# Dependence of the uniaxial stress of SiC (R3m) on strain along [1-100] under uniaxial stress

For SiC (R3m), the strain along [1-100] under uniaxial stress was sought at which the uniaxial stress equals -7.21 GPa to within 0.70 GPa, using UPET with PET-OMAD-S. Only the settings -1.6, -0.8, +0.8 and +1.6 % can be used for the runs.

At -0.8 %, the first calculation yielded -3.48 GPa.

As the result is too high and more stretching needs more tensile stress, the search was moved accordingly. With -1.6 %, -7.04 GPa was obtained. This lies within the tolerance, and the search was completed.